## Finding the biaxial strain in the (001) plane that gives CrGeTe2 (Pnnm) a target volume per atom

The question addressed here is what biaxial strain in the (001) plane gives CrGeTe2 (Pnnm) a volume per atom of 26.07 Å³, to within 0.03 Å³. Each step is a calculation with PET-OMat-S, carried out in UPET 0.3.1. The available settings are limited to -0.8, 0, +0.8 and +1.6 %.

The first run, at 0 %, gives 25.87 Å³. It is known that stretching a crystal usually gives it more volume. As the value at this point was too low, +0.8 % was chosen next and returned 26.08 Å³. As this is close enough to the target of 26.07 Å³, no further runs were needed.